Which of 11 platinum vacancies has a defect formation energy of 1.689 eV, within 0.080 eV? We answer this by calculating the defect formation energy with PBE in the unnamed plane-wave code, one candidate after the other.

The following table gives the outward shift of the neighbours for each candidate, as obtained in earlier calculations.

| candidate | crystal structure | defect | mean outward shift of neighbours (Å) |
|---|---|---|---|
| MnPt3 | Cu3Au type | Pt vacancy, cell of 31 atoms | -0.050 |
| GaHg2PtPb2 | R-3m | Pt vacancy, cell of 23 atoms | -0.060 |
| NiPtSi2 | Pmn2_1 | Pt vacancy, cell of 31 atoms | -0.110 |
| BaSrPt2Sb6 | Amm2 | Pt vacancy (site 1 of 2), cell of 29 atoms | 0.004 |
| Cs2PtCl6 | Fm-3m | Pt vacancy, cell of 35 atoms | -0.247 |
| TiPt | Pmma | Pt vacancy, cell of 31 atoms | -0.031 |
| PdPtSiGe | Pmc2_1 | Pt vacancy, cell of 31 atoms | -0.095 |
| ZrPt3Si4 | Pm | Pt vacancy (site 1 of 3), cell of 31 atoms | -0.186 |
| Pt8Si5Ge3 | Pm | Pt vacancy (site 1 of 6), cell of 31 atoms | -0.096 |
| HfPtSi | half-Heusler | Pt vacancy, cell of 23 atoms | -0.125 |
| Al3CuPt | P3m1 | Pt vacancy, +2% biaxial strain in the (0001) plane, cell of 44 atoms | -0.078 |

In earlier results for platinum vacancies, the defect formation energy has mostly been lower where the outward shift of the neighbours is larger, so the outward shift of the neighbours serves as a guide for picking candidates. The first candidate is the Pt vacancy in NiPtSi2, and its defect formation energy comes out as 2.038 eV. That is too high, so the next candidate has a larger outward shift of the neighbours: the Pt vacancy in PdPtSiGe, with -0.095 Å. It gives 1.385 eV. That is too low, so the next candidate has a smaller outward shift of the neighbours: the Pt vacancy in Pt8Si5Ge3, with -0.096 Å. It gives 1.604 eV. At this point the search has run out of useful candidates. Based on what we have computed and on the rule we followed, the wanted crystal should have its outward shift of the neighbours somewhere between -0.110 Å and -0.096 Å. None of the remaining candidates does. The closest we came was the Pt vacancy in Pt8Si5Ge3, with 1.604 eV.